**Search over biaxial strain in the (0001) plane for a given strain normal to the plane in MgI2O6 (P3)**

At which biaxial strain in the (0001) plane does the strain normal to the plane of MgI2O6 (P3) reach 2.22 %, within 0.20 %? This is answered with PBE+D3(BJ) calculations in VASP. Calculations can be carried out only at the following settings: -1.6, -0.8, +0.8 and +1.6 %.

At +1.6 %, the first run gives -1.94 %. It is known that a crystal that is stretched in a plane usually gets thinner across it. With the current value too low, the search moves to -0.8 %, and the run returns 1.06 %. A straight line through the last two runs reaches the target at about -1.73 %. The nearest available setting is -1.6 %, which gives 2.13 %. Here the result falls within the tolerance, which concludes the search.